Using PBEsol in VASP, we look for the strain along [0001] under uniaxial stress at which Co3Rh (P-6m2) has a mean nearest-neighbour distance of 2.4654 Å, give or take 0.0020 Å. The workflow supports runs at 0, +1.2, +2.4 and +3.6 % and at no other settings.

The first run, at +2.4 %, gives 2.4764 Å. With the value too high at this point, the physics helps: stretching a crystal usually moves its atoms apart. Following that, the next setting is +1.2 %, which gave 2.4653 Å.

That falls within the tolerance, which finishes the search after two runs. If we interpolate between the runs, the value of exactly 2.4654 Å lies at about +1.21 %.